We ask at which pressure the minimum direct gap of Zr2HfO6 (P-3m1) reaches 3.792 eV, within 0.005 eV. PBE calculations in VASP 6.6.1 answer this. Calculations are available only at 0, 2, 4 and 8 GPa.

The search begins at 0 GPa, with a result of 3.687 eV.

The search began at an end of the available settings. That result falls short of the target. The next candidate is 4 GPa, on the only side left. It yields 3.742 eV.

The last two runs suggest, by a straight line, about 7.6 GPa. The closest setting we can use is 8 GPa. It yields 3.794 eV.

This is within the tolerance of the target, so the search stops.

The following table gives every run in sequence.

| pressure (GPa) | minimum direct gap (eV) |
|---|---|
| 0 | 3.687 |
| 4 | 3.742 |
| 8 | 3.794 |